**Which of the crystals of space group Imm2 has the wanted volume per atom**

The target is a volume per atom of 19.072 Å³, within 0.800 Å³. There are 12 crystals of space group Imm2 to choose from. Each is calculated in turn with MACE-MPA-0 in MACE 0.3.16.

All candidates have a known mean atomic mass. The table gives these values.

```
candidate   mean atomic mass (u)
MoSi2C3                       31
AlIn4Sb3P2                    91
Zn2BeSeS2                     47
Si6GeSn2C7                    35
CoNiMoSi6                     42
CdHg2S3                      102
Cd3TeSeS                      96
NbVN2                         43
NaLaRu2O6                     46
CaZn2TeS2                     60
Al3P2N                        26
Sc4AlIn2N7                    38
```

We choose candidates using a trend in earlier results for crystals of space group Imm2. In these, the volume per atom is mostly larger when the mean atomic mass is higher.

For Al3P2N, the first candidate, the calculated volume per atom is 16.741 Å³. Since the value is too low, we move to a higher mean atomic mass. The candidate is Si6GeSn2C7 (35 u), which gives 13.151 Å³. This goes against the rule of thumb. Si6GeSn2C7 moved the result away from the target, so other factors besides the mean atomic mass matter. The search continues. Since the value is too low, we move to a higher mean atomic mass. The candidate is Zn2BeSeS2 (47 u), which gives 19.239 Å³. The result is close enough to the target of 19.072 Å³. This crystal is the answer, found after three runs.